The target is a minimum optical phonon frequency of 73.2 cm⁻¹ for KNaAl2Ge2 (P4mm), within 0.8 cm⁻¹. The setting to vary is the pressure. Each run uses PBEsol in GPAW 26.7.0. Runs are possible only at 0, 2, 4, 6 and 8 GPa.

The first run is at 0 GPa. It gives 63.8 cm⁻¹. The first run sat at an end of the range. Its value was too low. So only the settings on one side are left. We try 4 GPa next and get 73.4 cm⁻¹. That is close enough. The search took two runs. Exactly 73.2 cm⁻¹ would follow at about 3.92 GPa, by interpolation between the runs.